**Comparing crystals of four elements against a target minimum direct gap**

Which of 14 crystals of four elements has a minimum direct gap of 2.1 eV, within 0.2 eV? The minimum direct gap is calculated for one candidate at a time, with HSE06 in VASP. The crystal structures had been relaxed with r2SCAN before these calculations.

The table below lists the mean atomic mass of each candidate, which is already known.

| candidate | structure | mean atomic mass (u) |
|---|---|---|
| MgAlGaSe4 | I-4 | 62.41 |
| Ca2ScTaO6 | P4/mmm | 40.21 |
| AlIn2SbAs2 | Cm | 88.04 |
| GaBAsP | R3m | 46.61 |
| LiLaNb2O7 | I-4m2 | 40.33 |
| HfPt2SnS8 | C2/m | 78.65 |
| Ba2TaInO6 | Fm-3m | 66.64 |
| ZnInAsTe | R3m | 95.68 |
| ZnAlNO | Pmc2_1 | 30.59 |
| LaZnPO | R-3m | 62.82 |
| AlGa2InAs4 | P-4m2 | 72.62 |
| MgZnCd2Se4 | R3m | 78.80 |
| ZrSi2GeO8 | P3m1 | 29.00 |
| CsMg4AsN2 | P4/mmm | 41.63 |

Earlier results for crystals of four elements show that those with a higher mean atomic mass mostly have a smaller minimum direct gap. This guides the choice of candidates.

The search begins with Ca2ScTaO6. Its minimum direct gap is 3.4 eV.

This is too high, so a crystal with a higher mean atomic mass is tried next: MgAlGaSe4, whose mean atomic mass is 62.41 u. It gives 3.3 eV.

To bring the value down, the search moves to a higher mean atomic mass. With 78.65 u, HfPt2SnS8 is chosen, and it gives 1.8 eV.

A linear estimate based on the last two results points to a mean atomic mass of about 75.40 u, and AlGa2InAs4, the nearest remaining candidate at 72.62 u, yields 1.3 eV.

Against expectation, AlGa2InAs4 gives a value further from the target, so the mean atomic mass is only part of the picture. The search continues. To bring the value up, the search moves to a lower mean atomic mass. With 62.82 u, LaZnPO is chosen, and it gives 2.0 eV.

This is the crystal that was sought, and no further candidates need to be checked.